## Searching crystals of space group I4/mmm for a target minimum direct gap

We search 13 crystals of space group I4/mmm for one with a minimum direct gap of 2.47 eV, within 0.10 eV, and calculate each candidate in turn with rSCAN in VASP. The table lists the mean atomic mass of each candidate, which is already known.

```
candidate,mean atomic mass (u)
Cd5SeS4,76.9
Hf3Ti2O10,52.7
Pb3Te2S,151.5
Sc2SeO2,40.2
Pb5SeS4,124.3
BaC2,53.8
Sc2SO2,30.8
Zr2Hf3O10,58.5
CaC2,21.4
SnPb2Se3,128.3
MgC2,16.1
SrC2,37.2
Sn4PbTe5,132.0
```

We choose candidates using a trend from earlier results for crystals of space group I4/mmm: where the mean atomic mass is higher, the minimum direct gap is mostly smaller. First comes CaC2, with a result of 2.71 eV. Too high, so we pick Sc2SO2, with a higher mean atomic mass of 30.8 u, and get 2.76 eV. Sc2SO2 moves the result away from the target, which shows the limits of the mean atomic mass as a guide. We need a lower result, so we take Sc2SeO2, with a higher mean atomic mass of 40.2 u. The calculation gives 2.45 eV. This crystal matches the target of 2.47 eV, and the search ends.